Which of 15 films that contain oxygen had an electron affinity of 2.59 eV, to within 0.20 eV, was determined by calculating one candidate at a time with PBE in GPAW.

Values of the band gap, taken from earlier calculations, were available for all candidates and are listed below.

| candidate | crystal structure | film | band gap (eV) |
|---|---|---|---|
| HfCdO3(001) | C2/m | 7.1 Å | 2.67 |
| Zr3S2O4(100) | – | 7 Å, S at the surface | 1.39 |
| MgSiO3(100) | C2/m | 12.6 Å | 4.51 |
| ZrO2(100) | – | 7 Å, O at the surface | 3.49 |
| PbCO3(001) | Pnma | 8.6 Å | 3.24 |
| SrO(001) | rock salt | 7.8 Å | 2.34 |
| ZrSiO4(100) | I-4m2 | 3.8 Å | 3.69 |
| La2LuYO6(11-20) | P3m1 | 7.6 Å | 2.77 |
| ZrWN2O2(010) | Pc | 10.2 Å | 2.11 |
| ZrHfO4(100) | Cmmm | 13.8 Å | 3.73 |
| TiSnO4(110) | I4_1md | 7.1 Å | 2.15 |
| MgZn2CdO4(110) | Amm2 | 7.7 Å | 0.60 |
| NbBiO4(010) | P2/c | 17.2 Å | 2.22 |
| SnSiO4(110) | I4_1/amd | 11.6 Å | 1.77 |
| TiO2(001) | P4_2/mnm | 8.9 Å | 2.52 |

Among films that contain oxygen, a larger band gap had mostly gone with a smaller electron affinity in earlier results, and the candidates were chosen accordingly. Zr3S2O4(100) was calculated first and gave 5.22 eV. Since the value was above the target, the search moved to a larger band gap with PbCO3(001), at 3.24 eV, which gave 2.70 eV. With this result, the crystal that had been sought was found after two runs.